Search for the biaxial strain in the (11-20) plane that yields a target band gap in La2I3Br3 (P-6)

The biaxial strain in the (11-20) plane at which the band gap of La2I3Br3 (P-6) reaches 2.55 eV, within 0.01 eV, is determined from PBEsol calculations performed with VASP 6.6.1. Calculations were restricted to -3, -2, -1 and 0 %.

At 0 %, a value of 2.60 eV is obtained.

The value from the first run at an extreme setting was found to be too high, which left settings on one side only. −1 % was taken next and gave 2.55 eV.

The target of 2.55 eV is thus met at −1 %, with 2.55 eV, after two runs.